From a set of 12 crystals of the CsCl type, a crystal with a volume per atom of 13.483 Å³, within 0.400 Å³, is to be found by successive LDA calculations with GPAW 26.7.0. The candidates are listed below together with their known mean atomic masses.

| candidate | mean atomic mass (u) |
|---|---|
| HfZn | 121.94 |
| ZnCo | 62.16 |
| LiZn | 36.16 |
| LiHg | 103.77 |
| IrSi | 110.15 |
| ZnAl | 46.18 |
| LuIr | 183.59 |
| LiF | 12.97 |
| LuAu | 185.97 |
| MnPt | 125.01 |
| AlNi | 42.84 |
| ZrHf | 134.86 |

The choice of candidates is guided by earlier results for crystals of the CsCl type, in which those with a higher mean atomic mass mostly show a larger volume per atom.

For ZnAl, chosen as the starting candidate, the volume per atom is found to be 15.030 Å³.

As the result is too high, LiF is calculated next, its mean atomic mass of 12.97 u being lower. It yields 7.658 Å³.

A linear estimate from the last two results puts the target near a mean atomic mass of 39.21 u. The nearest remaining candidate, LiZn, with 36.16 u, yields 13.230 Å³.

This result is within the tolerance, so this crystal was identified as the one sought.